## A target mean nearest-neighbour distance among crystals that contain titanium

Among 9 crystals that contain titanium, one with a mean nearest-neighbour distance of 2.143 Å is sought, within 0.020 Å. The mean nearest-neighbour distance comes from MACE-MPA-0+D3(BJ) runs in MACE, one candidate after the other. Candidates with their known mean atomic mass:

| candidate | mean atomic mass (u) |
|---|---|
| TiRhCl6 (C2) | 45 |
| ZrTi2Pb3O9 (Cmmm) | 64 |
| HfTiAs2Br2 (Pm) | 89 |
| SrTiN2 (P4/nmm) | 41 |
| ZrHfTiSiSe8 (I-4) | 81 |
| HfTiO4 (P4/nbm) | 48 |
| ZrTi2GeO8 (Cm) | 32 |
| Mg4TiSnO8 (P2/m) | 28 |
| TiSnPb2O6 (P4/mmm) | 68 |

For crystals that contain titanium, earlier results link a higher mean atomic mass to a larger mean nearest-neighbour distance in most cases, which helps pick the next candidate. Mg4TiSnO8 comes first. Its mean nearest-neighbour distance is 2.007 Å. The last result is too low. A higher mean atomic mass points to SrTiN2 (41 u), which gives 2.083 Å. A linear estimate from the last two results gives a mean atomic mass of about 51 u. The closest remaining candidate is HfTiO4, with 48 u. It gives 1.931 Å. The result of HfTiO4 is further from the target, not closer. So more than the mean atomic mass is at work. The search goes on. Since the value is too low, TiSnPb2O6 is tried next for its higher mean atomic mass of 68 u. It gives 2.140 Å. This meets the target: TiSnPb2O6, with 2.140 Å. Total: four runs.